To find which of 14 crystals that contain cadmium reaches a maximum zone-centre phonon frequency without LO shift of 325 cm⁻¹ (within 10 cm⁻¹), I calculated candidates one after the other using PBEsol in VASP 6.6.1. For each candidate, the volume per atom is known from previous calculations:

```
candidate   structure  volume per atom (Å³)
CdPb2S3         P-3m1                  23.6
CdAg2SiTe4      I-42m                  30.5
ZnCdO2       I4_1/amd                  11.5
Zn2CdHgS4          Cm                  22.1
CdAu2SiS4       I-42m                  21.3
Zn3CdO4         P-43m                  12.8
Cd3Te2Se        P-3m1                  25.4
ZnCd5Se3S3       P3m1                  25.5
MgCdS2         P4/mmm                  18.7
ZnCd3Se4        P-43m                  26.7
TlCd2AgSe4      I-42m                  28.3
NaCdHBr2         Pmmm                  22.1
Cd2TeS           R-3m                  23.3
Li2TlCd         F-43m                  19.1
```

For crystals that contain cadmium, previous results suggest that the volume per atom and the maximum zone-centre phonon frequency without LO shift mostly move in opposite directions. Candidates with a larger volume per atom should therefore have a lower maximum zone-centre phonon frequency without LO shift, and I chose on that basis.

1. First up was ZnCd3Se4, with a result of 198 cm⁻¹.
2. The value was below the target. Going to a smaller volume per atom meant ZnCd5Se3S3, at 25.5 Å³, which gave 315 cm⁻¹.

This one fits, and the search ended after two runs.